The task is to find, among 12 crystals of space group C2/m, a crystal with a mean nearest-neighbour distance of 1.620 Å, to within 0.030 Å. Each candidate is calculated separately with PET-MAD-S 1.6 in UPET.

The table below gives the mean atomic mass of each candidate, which is known in advance.

```
candidate     mean atomic mass (u)
Ga2O3                        37.49
Ta2NbC3                      81.81
Ir2B3                        83.37
W3Mo4                       133.62
Ni3Te4                       98.07
Cd5PbTe6                    127.90
Hf2V2CN3                     64.11
NbMo3N4                      54.60
ZrHf3N4                      85.34
Cu5AuSn6                    102.25
BaV2Cu3H2O10                 32.88
Ca3ZrHf2N6                   54.37
```

Among crystals of space group C2/m, a higher mean atomic mass has mostly gone with a larger mean nearest-neighbour distance in earlier results. This helps us decide which candidate to try.

We begin with Ni3Te4. Its mean nearest-neighbour distance comes out as 2.608 Å.

The value is above the target. We therefore choose BaV2Cu3H2O10, which has a lower mean atomic mass of 32.88 u, and obtain 1.627 Å.

This is within the tolerance of the target, so this crystal is the one we were looking for.